Calculations with HSE06 in the unnamed code are used to find which of 12 crystals that contain oxygen reaches an elastic constant C13 of 36.4 GPa, within 5.0 GPa. We go through the candidates one by one.

The volume per atom of each candidate has been calculated before. These results are collected below.

```
candidate  structure  volume per atom (Å³)
PdIrO2          R-3m                12.422
AlGaAu2O4       R-3m                11.576
HfO2          rutile                12.582
SrO        NiAs type                16.855
Sr6SiGeO2     P4/mmm                25.592
InSb2BrO4     P4/mmm                15.708
Ba2AgSbO6       I4/m                14.510
CO2            I-42d                 7.545
ZnO         wurtzite                11.942
Ca6SiGeO2     P4/mmm                20.892
SrYFe2O5      P4/mmm                12.390
Ba6SiGeO2     P4/mmm                30.871
```

In earlier results for crystals that contain oxygen, crystals with a larger volume per atom mostly show a lower elastic constant C13. The choice of candidate follows this trend. First in line is SrO. The calculated elastic constant C13 is 29.4 GPa. The value is below the target. We therefore choose InSb2BrO4, which has a smaller volume per atom of 15.708 Å³, and obtain 35.3 GPa. This crystal meets the target of 36.4 GPa. The search took two runs.